Using MACE-MPA-0+D3(BJ) in MACE, candidates from 13 crystals of four elements are calculated one after another until one has a density of 5.154 g/cm³, within 0.100 g/cm³. Already available for all candidates is the mean atomic mass:

| candidate | structure | mean atomic mass (u) |
|---|---|---|
| Sc2TaNbO8 | Immm | 41 |
| Cr2SiGeTe6 | R3 | 97 |
| Ga2Tl2TeSe3 | P3m1 | 114 |
| TiPtSe2S2 | P2/m | 78 |
| BeCd2HgS4 | Pmm2 | 70 |
| HfSi4GeO12 | C2 | 31 |
| HfTi2VO8 | Pmm2 | 38 |
| Zr3TiNi4Ge4 | P-43m | 71 |
| BaTiAl2O6 | I-42m | 34 |
| TiCd2SnO6 | R3 | 49 |
| ScAgPt3O8 | R3m | 67 |
| Al4As2PN | I-4 | 38 |
| Al5GaAs4P2 | Cm | 47 |

The choice is guided by earlier results for crystals of four elements: where the mean atomic mass is higher, the density is mostly higher as well.

For Zr3TiNi4Ge4, the first candidate, the result is 7.295 g/cm³.

The result exceeds the target, so the search moves to a lower mean atomic mass: BaTiAl2O6 (34 u) yields 5.166 g/cm³.

With this result the search is complete: this crystal meets 5.154 g/cm³.